The aim was to find which of 15 point defects in crystals that contain oxygen had a maximum atomic orbital moment of 0.079 μB, within 0.006 μB. The maximum atomic orbital moment was calculated with PBEsol+SOC in VASP 6.6.1, one candidate at a time. The crystal structures had been relaxed beforehand with r2SCAN.

Before the search, the maximum atomic spin moment of each candidate was known from earlier calculations. The values were these.

```
candidate  crystal structure                      defect  max. spin moment of an atom (μB)
TiO2                  rutile                      25% La                             0.585
LiNbO3                   R3c  Pd-doped, cell of 70 atoms                             0.721
NiMoO4                  P2/c  Fe-doped, cell of 24 atoms                             3.729
YAlO3                   Pnma  Ge-doped, cell of 40 atoms                             0.358
Ta3NbO10                  Cm                       10% N                             0.466
MgAl2O4                 Cmcm  Fe-doped, cell of 42 atoms                             3.527
CaCdC2O6                 R-3  Ag-doped, cell of 40 atoms                             0.361
Sr2In2O5                Ima2   P-doped, cell of 36 atoms                             0.333
VO2                 P4_2/mnm  Lu-doped, cell of 24 atoms                             1.020
SrO2                    Cmcm   Y-doped, cell of 36 atoms                             0.408
Al2O3                   R-3c  Te-doped, cell of 40 atoms                             0.417
MgMoO4                  C2/m  Cu-doped, cell of 24 atoms                             0.616
GeO2                P4_12_12  Fe-doped, cell of 24 atoms                             3.037
HfO2                  P2_1/c  Mo-doped, cell of 24 atoms                             1.571
GeNi2O4               spinel  Al-doped, cell of 28 atoms                             1.501
```

Among point defects in crystals that contain oxygen, a larger maximum atomic spin moment had mostly gone with a larger maximum atomic orbital moment in earlier results, and the candidates were chosen accordingly.

The search started with P-doped Sr2In2O5, for which the result was 0.000 μB.

The value lay below the target. Mo-doped HfO2, with a larger maximum atomic spin moment of 1.571 μB, was calculated next and gave 0.080 μB.

With this result, the crystal that had been sought was found after two runs.